The aim was to find the share of Se replaced by S at which the lattice parameter a of ZrHfTe2Se2 (single layer) reached 3.788 Å, within 0.006 Å. Each run was a PBEsol calculation in the unnamed plane-wave code. No runs were possible at settings other than 0, 25, 50, 75 and 100 %.

A first run was made at 75 %, giving 3.695 Å. Since the result was too low and a single run did not show the direction, 50 % was tried next. The value there was 3.767 Å. The step had been in the right direction but too short. A run at 25 %, further along, gave 3.787 Å. The result matched the target of 3.788 Å within the tolerance, and no further runs were made.